The question addressed was at what biaxial strain in the (001) plane the mean nearest-neighbour distance of LaFePtGe2 (I-4m2) would be 2.6367 Å, with a tolerance of 0.0030 Å. It was answered by a series of MACE-MPA-0 calculations in MACE 0.3.16. Runs were possible only at the following settings: -3, -1.5, 0, +1.5 and +3 %.

The initial setting was −3 %, for which 2.6105 Å was obtained. The current value was too low, and because stretching a crystal usually moves its atoms apart, the search turned to the side this implied. At 0 % the result was 2.6349 Å. This met the target of 2.6367 Å within the tolerance, and no further runs were made.